Which biaxial strain in the (0001) plane gives Sb2TeSeS (R3m) a density of 6.01 g/cm³, within 0.01 g/cm³? To find out, we calculate the density with PBE+D3(BJ) in CP2K at several settings. The choice is restricted to -2.25, -1.5, -0.75 and 0 %, since these are the only settings at which a run can be made.

The first run, at 0 %, gives 5.93 g/cm³.

So far the value is too low. Physics gives a clear hint here: stretching a crystal usually lowers its density. Following that hint, we move to -0.75 % and obtain 5.97 g/cm³.

A linear estimate from the last two runs puts the target near -1.50 %. The nearest setting we can use is -1.5 %, and it gives 6.01 g/cm³.

This is within the tolerance, and the search ends here after three runs.